## Selecting one of the crystals of space group P4/nmm by its elastic constant C44

We want a crystal among 13 crystals of space group P4/nmm whose elastic constant C44 is 47.49 GPa to within 5.00 GPa. Each candidate is calculated separately with PBEsol in Quantum ESPRESSO 7.5. Each candidate's mean nearest-neighbour distance is already available from earlier calculations, as shown here.

| candidate | mean nearest-neighbour distance (Å) |
|---|---|
| ScInN2 | 2.23 |
| CsLiTe | 3.16 |
| LaTeF | 2.81 |
| KLiSe | 2.85 |
| ZrSiS | 2.59 |
| SrClF | 2.67 |
| BaAgSF | 2.63 |
| Na2ScH4ClO4 | 1.41 |
| TaWN | 2.17 |
| PbIF | 2.80 |
| ZrSiO | 2.23 |
| WMo | 2.72 |
| ZrSiSe | 2.67 |

Earlier results for crystals of space group P4/nmm show that those with a larger mean nearest-neighbour distance mostly have a lower elastic constant C44. This guides the choice.

1. The first candidate is CsLiTe, with an elastic constant C44 of 6.68 GPa.
2. Since the value falls short of the target, we pick LaTeF, with a smaller mean nearest-neighbour distance of 2.81 Å. Its result is 45.39 GPa.

With this result, the crystal fits the target of 47.49 GPa, and no further candidates are needed. The search took two runs.